The task is to find the biaxial strain in the (110) plane that gives Sr2RuS2O2 (I4/mmm) a maximum atomic spin moment of 1.181 μB, to within 0.004 μB. The maximum atomic spin moment is calculated with WC in SIESTA. Before these calculations, the structures were relaxed with PBEsol. Runs are possible at -1.5, -0.75, 0, +0.75 and +1.5 % and at no other setting.

A first calculation at +1.5 % gives 1.232 μB.
With the first run at the edge of the range and its value too high, one side of the range is closed. The next run is at +0.75 %. Its value is 1.206 μB.
By a linear estimate, the target lies at about +0.03 %. The closest setting we can use is 0 %, which gives 1.183 μB.
With this result the target is met within the tolerance. In total the search took three runs.